The aim is to find the biaxial strain in the (110) plane at which TaC (rock salt) has a mean nearest-neighbour distance of 2.2055 Å to within 0.0020 Å, using MS-PBEl in VASP. Calculations can only be run at the following settings: -1.5, -1, -0.5 and 0 %.

At 0 % the result is 2.2289 Å. Because stretching a crystal usually moves its atoms apart, a result that is too high calls for a move towards −0.5 %. That run gives 2.2177 Å. Linearly, the target should lie near −1.04 %. The closest setting available is −1 %, and it gives 2.2066 Å. That falls within the tolerance, which ends the search after three runs.